For GaAs (zinc blende), we are looking for the biaxial strain in the (001) plane that gives an in-plane stress of -1.539 GPa within 0.100 GPa. Each run is an RPBE calculation in GPAW. Only -1.5, -0.75, +0.75 and +1.5 % are open to us as settings for the runs.

First up is the run at +0.75 %, which gives 0.705 GPa.

So far the result is too high. Since more stretching needs more tensile stress, we moved to -0.75 % next, and that gave -0.763 GPa.

A straight line through the last two runs reaches the target at about -1.54 %. The nearest setting we can use is -1.5 %, which gives -1.584 GPa.

We are now within the tolerance of the target, so no further runs are needed. In total the search took three runs.